KScTi2O6 (Pmm2): adjusting pressure to reach a chosen mean nearest-neighbour distance

At which pressure does KScTi2O6 (Pmm2) have a mean nearest-neighbour distance of 1.950 Å, within 0.002 Å? We answer this question with SevenNet-l3i5 calculations in SevenNet 0.13.0. Our runs are limited to the settings 0, 5, 10 and 15 GPa.

We start at 0 GPa and obtain 1.963 Å.
The current value is too high, and pressure usually brings the atoms closer together. The next setting is therefore 10 GPa. It returns 1.939 Å.
Drawing a straight line through the last two results, we place the target at about 5.4 GPa. At 5 GPa, the nearest setting we can use, the result is 1.950 Å.
This lies within the tolerance of the target, so the search ends after three runs.